Among 11 crystals of space group P2/m, which one has a density of 7.01 g/cm³, within 0.20 g/cm³? We calculate the density one candidate at a time with optB88-vdW in SIESTA. For every candidate the mean atomic mass is already known, and here it is:

| candidate | mean atomic mass (u) |
|---|---|
| WSnSe2S2 | 87.4 |
| Zr2HfTaS8 | 66.5 |
| PtReTe4 | 148.6 |
| GeSeS | 61.2 |
| HfSnS4 | 70.9 |
| PtReSe4 | 116.2 |
| ScNbS4 | 44.4 |
| Cd4SiSnO8 | 51.7 |
| Bi4TeSe2S3 | 121.8 |
| PtReS4 | 84.9 |
| TiTaMo2 | 105.2 |

We lean on earlier results for crystals of space group P2/m here, which show that those with a higher mean atomic mass mostly also have a higher density.

The first calculation is for TiTaMo2, and the result is 10.61 g/cm³. We're above the target, so we pick Cd4SiSnO8, whose mean atomic mass of 51.7 u is lower. That gives 6.97 g/cm³. This is the one we wanted, and the search ends after two runs.